# TlI (single layer): setting film height by biaxial strain in its plane

TlI (single layer): the biaxial strain in its plane that gives a film height of 3.347 Å within 0.007 Å is sought. Each run uses r2SCAN in GPAW 26.7.0. The available settings are 0, +1.5, +3 and +4.5 %, and no others can be run.

Starting at 0 %: 3.483 Å. Run one sat at the edge of the available settings and came out too high. With one side left to search, +3 % is next. Result: 3.361 Å. The last step helped but fell short. Going on to +4.5 % gives 3.328 Å. Result of the search: no setting fits. The neighbours +3 % and +4.5 % bracket 3.347 Å, but both lie outside the tolerance. Closest is +3 % with 3.361 Å. A straight line through both results crosses 3.347 Å at roughly +3.6 %.